Among 10 films that contain tellurium, one is sought with an ionisation energy of 5.7 eV, within 0.1 eV. Since each ionisation energy must be calculated with LDA in GPAW, the candidates are taken one by one. Structural relaxation was carried out beforehand, with HSE06. For each candidate, the band gap has already been calculated. These values are collected in the following table.

```
candidate	crystal structure	film	band gap (eV)
ZnAlSbTe(11-20)	R3m	4.3 Å	1.8
Ag2SnTe2Se(010)	Cmc2_1	20.1 Å	0.2
Pb3TeSe2(110)	P2/m	7.6 Å	0.7
Zn2BeTeSe2(11-20)	P3m1	9.9 Å	1.7
Ga2GeTe(110)	I-42d	12.6 Å	0.5
TeO2(100)	P2_12_12_1	10.7 Å	2.7
SrGeTeO6(11-20)	P312	10.2 Å	1.8
In2GeTe(110)	I-42d	9.0 Å	0.8
Sc2TeS2(010)	Immm	12.6 Å	1.0
Sn2Te5(100)	C2/m	17.5 Å	0.7
```

For films that contain tellurium, earlier results indicate that a larger band gap mostly goes with a higher ionisation energy, and the choice of candidates is guided by this.

For TeO2(100), taken first, the result is 6.9 eV.

The result exceeds the target. The next candidate therefore has a smaller band gap: Zn2BeTeSe2(11-20) (1.7 eV), which gives 5.8 eV.

Since this is within the tolerance, this crystal is the one that was looked for.